The task: find, among 11 crystals that contain boron, a crystal whose formation energy is 0.240 eV/atom, within 0.040 eV/atom. Each candidate gets its own LDA calculation in GPAW.

The table lists the volume per atom of every candidate, taken from earlier calculations.

```
candidate             volume per atom (Å³)
CoNiB2 (P4/mmm)                       7.43
InBP2 (R3m)                          17.40
Al2In4B2SbAs7 (Amm2)                 22.62
LuB2C2 (P4/mbm)                       9.23
VB (Cmcm)                             8.67
BP (zinc blende)                     11.34
GaBSb2 (P-4m2)                       22.11
Al3BN4 (P3m1)                         9.20
B4As3P (Cm)                          12.78
B6O (R-3m)                            7.09
InB3N4 (P-43m)                        7.77
```

The choice follows a trend seen in earlier results for crystals that contain boron. Those with a larger volume per atom mostly have a higher formation energy.

Our first choice, Al3BN4, yields −1.406 eV/atom. That is too low, so we turn to a crystal with a larger volume per atom: GaBSb2, with 22.11 Å³. It gives 0.260 eV/atom. With this crystal the search is complete after two runs, since it is the one we are looking for.